## Locating the share of Hf replaced by V at which HfB2 (P6/mmm) reaches a set lattice parameter a

The task is to find the share of Hf replaced by V that puts the lattice parameter a of HfB2 (P6/mmm) at 3.055 Å, with a tolerance of 0.009 Å. We calculate with PBEsol, using VASP. The available settings are 0, 33.3, 66.7 and 100 %. There are no runs at any other setting.

The first run is at 33.3 % and gives 3.076 Å.

66.7 % next, since the result is too high and a single run shows no direction. It gives 3.032 Å. The results for 33.3 % and 66.7 %, two neighbouring settings, lie on either side of 3.055 Å. Neither is within the tolerance. Closest is 33.3 %, at 3.076 Å. Joining the two results with a straight line, the target is reached at about 49 %.